Sought is the pressure at which InBPN (P3m1) has a volume per atom of 12.671 Å³, within 0.050 Å³. Calculations with PBEsol in GPAW are used. Results can be obtained at 0, 4, 8 and 12 GPa and at no intermediate or additional settings.

At 8 GPa, a value of 12.973 Å³ is obtained. It is known that pressure lowers the volume per atom. With the current value too high, 12 GPa was therefore chosen next, and 12.683 Å³ was obtained. The target of 12.671 Å³ is thus met within the tolerance, and the search is concluded after two runs.